Question: at which biaxial strain in the (0001) plane does the density of Hg2AsF (P-6m2) reach 8.40 g/cm³, within 0.02 g/cm³? Calculations with PBE in GPAW 26.7.0 are used to find out. We can set up runs at -1.5, -0.75, 0, +0.75 and +1.5 % and at no other setting.

Run 1, at +0.75 %, yields 8.25 g/cm³. Stretching a crystal usually lowers its density. With the value too low, that points to -0.75 % as the next setting. Result: 8.44 g/cm³. Between -0.75 % and +0.75 % the value must cross the target. At 0 % the result is 8.35 g/cm³. No setting meets the tolerance. The target of 8.40 g/cm³ lies between the results of -0.75 % and 0 %, which are neighbours, but neither is close enough. Closest is -0.75 %, at 8.44 g/cm³. A straight line between the two results reaches the target at about -0.42 %.